The biaxial strain in the (110) plane that gives Al2Pt (antifluorite) a chosen Fermi velocity

The search varies the biaxial strain in the (110) plane until the Fermi velocity of Al2Pt (antifluorite) matches 9.93 ×10⁵ m/s within 0.01 ×10⁵ m/s, using WC in FLEUR. The crystal structures come from an earlier relaxation with a different method, PBEsol. Only the settings 0, +0.8, +1.6 and +2.4 % are available for this search.

A first run at +1.6 % returns 9.79 ×10⁵ m/s. Too low so far. Since one run cannot show the direction, the search tries 0 % next, which gives 9.93 ×10⁵ m/s. This result is close enough to 9.93 ×10⁵ m/s, and the search ends after two runs.